The search is for a crystal among 12 crystals that contain cadmium whose band gap is 0.4 eV within 0.1 eV. Calculations with LDA in SIESTA 5.4.2 are done for one candidate at a time. Prior to these calculations, the geometries were relaxed using another method, r2SCAN.

The mean atomic mass is already known for every candidate and is listed below.

<table>
<tr><th>candidate</th><th>mean atomic mass (u)</th></tr>
<tr><td>ZnAl4CdO8 (F-43m)</td><td>30</td></tr>
<tr><td>Mg2Cd3Ag3 (P-6m2)</td><td>89</td></tr>
<tr><td>Sc4ZnCdO8 (F-43m)</td><td>35</td></tr>
<tr><td>ZnCdTeSe (R3m)</td><td>96</td></tr>
<tr><td>BaCd3O4 (Cmmm)</td><td>67</td></tr>
<tr><td>Cd3As2 (Pn-3m)</td><td>97</td></tr>
<tr><td>ZnIn4CdO8 (F-43m)</td><td>55</td></tr>
<tr><td>MgZnCd4Te6 (Cm)</td><td>109</td></tr>
<tr><td>CsCd4AsN2 (P4/mmm)</td><td>86</td></tr>
<tr><td>CdHgTeSe (R3m)</td><td>130</td></tr>
<tr><td>Cd2Pb3Se5 (C2/m)</td><td>124</td></tr>
<tr><td>AlGa3Cd2Se8 (C2)</td><td>78</td></tr>
</table>

For crystals that contain cadmium, earlier results show that a higher mean atomic mass mostly goes with a smaller band gap. This was used to guide the choice.

1. The search begins with AlGa3Cd2Se8. Its band gap comes out as 1.4 eV.
2. The value is too high. A candidate with a higher mean atomic mass, MgZnCd4Te6 at 109 u, was calculated next and yields 0.8 eV.
3. Taking the last two results as a straight line, the target corresponds to a mean atomic mass of roughly 130 u. CdHgTeSe (130 u) is the nearest remaining candidate, and 0.0 eV is obtained for it.
4. A linear estimate from the last two results places the target near a mean atomic mass of 120 u. The closest remaining candidate is Cd2Pb3Se5, at 124 u, which gives 0.4 eV.

With the target of 0.4 eV matched within tolerance, the search ends at this crystal after four runs.